## Tuning TiW2MoSe8 (Pmm2) to a chosen lattice parameter c by varying the pressure

For TiW2MoSe8 (Pmm2), we look for the pressure at which the lattice parameter c comes to 5.7376 Å within 0.0020 Å. All runs use PBE+D3(BJ) and are done in VASP 6.6.1. Runs can be done at 0, 0.5, 1 and 1.5 GPa, but not at any setting in between or beyond.

Our starting point is 0 GPa, which gives 5.7683 Å. Physics helps here: pressure usually shortens the lattice parameters. As the current value is too high, we move to 0.5 GPa. The result is 5.7573 Å. Drawing a straight line through the last two points puts the target near 1.40 GPa, so we run at 1.5 GPa, the closest setting available, and get 5.7367 Å. This result is close enough, so no further runs are needed.

All runs from this study are collected in the following table, from first to last.

| pressure (GPa) | c (Å) |
|---|---|
| 0 | 5.7683 |
| 0.5 | 5.7573 |
| 1.5 | 5.7367 |